**Uniaxial stress of Hf2GeSnO8 (Immm) as a function of strain along [100] under uniaxial stress**

Target: a uniaxial stress of -4.93 GPa (tolerance 0.90 GPa) for Hf2GeSnO8 (Immm), adjusted through the strain along [100] under uniaxial stress. Method: PBEsol, GPAW. Calculations are available only at -2.4, -1.2, +1.2 and +2.4 %.

The first run, at +2.4 %, gives 7.96 GPa. The result is too high. The side of the next step is fixed by the fact that more stretching needs more tensile stress, and the run at +1.2 % gave 4.13 GPa. The last two results, connected by a straight line, meet the target at about -1.6 %. At -1.2 %, the closest available setting, the result is -4.42 GPa. With -4.42 GPa at -1.2 %, the target of -4.93 GPa is reached. The search took three runs.